### Search among single layers for a target electron affinity

To find which of 11 single layers reaches an electron affinity of 3.686 eV within 0.100 eV, we ran vdW-DF-cx calculations in SIESTA, one candidate at a time. The table below lists the band gap of each candidate, taken from earlier calculations.

```
candidate   band gap (eV)
GaN                   2.3
CdBr2                 3.6
InSe                  1.7
HfS2                  1.1
NiSnBr4               0.4
ZnCl2                 4.5
GeSnSb4Te8            0.6
GaSe                  2.1
AlN                   3.1
BN                    4.5
WMoS4                 1.8
```

We used a trend from earlier results for single layers: those with a larger band gap mostly have a smaller electron affinity. We started with GaN, which gave 3.031 eV. The result fell short of the target, so we went to WMoS4, whose band gap of 1.8 eV is smaller. It gave 4.043 eV. From a linear estimate through the last two results, the target lay near a band gap of 2.0 eV. Of the candidates left, GaSe came closest with 2.1 eV. It gave 3.713 eV. This crystal met 3.686 eV, which ended the search after three runs.